The question here is at which biaxial strain in the (001) plane the mean nearest-neighbour distance of C (diamond) reaches 1.5230 Å, within 0.0010 Å. We answer it with PBEsol calculations in Quantum ESPRESSO. Only a fixed set of settings is available for runs, namely -2.25, -1.5, -0.75 and 0 %.

The first result, at -1.5 %, is 1.5255 Å. Given that stretching a crystal usually moves its atoms apart, and with the last value too high, the search moves on to -2.25 %. That run gives 1.5189 Å. So the target of 1.5230 Å is bracketed by two neighbouring settings, -2.25 % and -1.5 %, without either being close enough. The closest result is 1.5255 Å, for -1.5 %. A linear estimate between the two puts the crossing at about -1.78 %.